The mean nearest-neighbour distance of SiO2 (rutile) should come to 1.7706 Å, within 0.0004 Å. The question is which biaxial strain in the (001) plane achieves this. Runs with PBE+D3(BJ) in Quantum ESPRESSO are used to find out. Settings are fixed in advance. They are -1.5, 0, +1.5 and +3 %, and runs are possible at these only.

A first calculation at 0 % gives 1.7685 Å. That is too low. The direction is not yet known. A second run goes at -1.5 %. It gives 1.7708 Å. The target is met. The search ends here, after two runs.